Calculations with PBE in VASP determine the biaxial strain in the (001) plane at which the minimum direct gap of ZnO (rock salt) comes to 1.663 eV, within 0.020 eV. The choice of setting is restricted to 0, +1.5, +3 and +4.5 %.

Starting at +4.5 % gives 1.577 eV. The first run sat at one end of the settings and fell short of the target. Only one side is left to search, so +1.5 % comes next, with 1.782 eV.

A straight line through the last two runs reaches the target at about +3.2 %. The nearest available setting, +3 %, gives 1.669 eV. This meets the target within the tolerance, and no further runs are needed.